Search for the biaxial strain in the plane normal to [111] that brings the volume per atom of HgS (zinc blende) to 24.82 Å³, within 0.04 Å³. The values are calculated with PBEsol in the unnamed code. The calculations can be done at -2.5, -2.08, -1.67, -1.25, -0.83, 0, +0.42, +0.83, +1.25, +1.67, +2.08 and +2.5 % and at no other setting.

At 0 %, the first run gives 25.36 Å³. Because stretching a crystal usually gives it more volume and the current value is too high, the next setting to try is −2.08 %. This yields 24.81 Å³. The result is close enough to the target 24.82 Å³. No further run is needed.